Which of 13 crystals of three elements has a transverse speed of sound of 2.7 km/s, within 0.1 km/s? The transverse speed of sound is calculated with PET-OMAD-S in UPET 0.3.1, one candidate at a time.

Known mean atomic masses of the candidates:

| candidate | structure | mean atomic mass (u) |
|---|---|---|
| LiNbO3 | Cmcm | 29.6 |
| K4PbTe3 | I4/mcm | 93.3 |
| MgZnO2 | Cm | 30.4 |
| Ta2NbSi6 | C222 | 69.3 |
| Y2ZnHg | Heusler | 110.9 |
| GeSn2Pb | P3m1 | 129.3 |
| LiMgSn | P6_3/mmc | 50.0 |
| BaClF | P4/nmm | 63.9 |
| Na4HF3 | Pm-3m | 18.7 |
| Y2InN3 | Immm | 55.8 |
| ZnCd3P8 | C222 | 54.2 |
| Ga2CdSe4 | I-4 | 81.1 |
| Zr5HfN6 | C2/m | 59.9 |

The choice is guided by earlier results for crystals of three elements: where the mean atomic mass is higher, the transverse speed of sound is mostly lower.

1. For Y2ZnHg, the first candidate, the result is 1.9 km/s.
2. The result falls short, so the search moves to a lower mean atomic mass: Ga2CdSe4 (81.1 u) yields 1.9 km/s.
3. Too low. Next comes ZnCd3P8, with a lower mean atomic mass of 54.2 u, giving 2.5 km/s.
4. On a straight line through the last two points, the target lies near a mean atomic mass of 45.2 u. LiMgSn (50.0 u) is nearest and yields 2.1 km/s.
5. The rule of thumb fails for LiMgSn, whose result moved off target. Since mean atomic mass is not all that counts, more candidates follow. To bring the value up, LiNbO3 follows, whose mean atomic mass of 29.6 u is lower. Result: 2.7 km/s.

With this result the search is complete: this crystal meets 2.7 km/s.